Selecting from crystals that contain nitrogen by minimum direct gap

Problem: which of the 9 crystals that contain nitrogen has a minimum direct gap of 3.084 eV, to within 0.040 eV? The minimum direct gap is calculated with B3LYP in VASP 6.6.1, one candidate at a time. Before these calculations, the structures were relaxed with PBEsol.

The mean atomic mass, already known for each candidate, is listed below.

| candidate | structure | mean atomic mass (u) |
|---|---|---|
| Sc2GaInN4 | P2/m | 41 |
| CuCSN | R3m | 30 |
| BN | zinc blende | 12 |
| Al3InN4 | Cm | 31 |
| Sc2AlInN4 | P2/m | 36 |
| Ca2VN3 | C2/c | 29 |
| YInN2 | Cmmm | 58 |
| CuSeCN | R3m | 42 |
| YSc2Ga3N6 | Cm | 39 |

Among crystals that contain nitrogen, a higher mean atomic mass has mostly gone with a smaller minimum direct gap in earlier results, and we use this to choose. The first candidate is Al3InN4. Its minimum direct gap comes out at 4.013 eV. The result is too high, so a crystal with a higher mean atomic mass comes next: YSc2Ga3N6, with a mean atomic mass of 39 u. It gives 3.079 eV. That is close enough to the target, so this crystal is the answer.